We look for the biaxial strain in the (0001) plane that gives ScAlN2 (P3m1) an isotopically pure lattice thermal conductivity at 300 K of 78 W/(m K), to within 1 W/(m K), using PET-OMAD-S in UPET. The only settings we can calculate are -1.2, 0, +1.2 and +2.4 %.

We begin with 0 %, which yields 73 W/(m K). Too low so far, and the direction is unclear from a single run. We add a run at +1.2 %: 64 W/(m K).

The linear estimate from the last two runs points to −0.7 %. We run at −1.2 %, the closest setting we have, and get 78 W/(m K). That lies close enough to 78 W/(m K), and the search ends after three runs.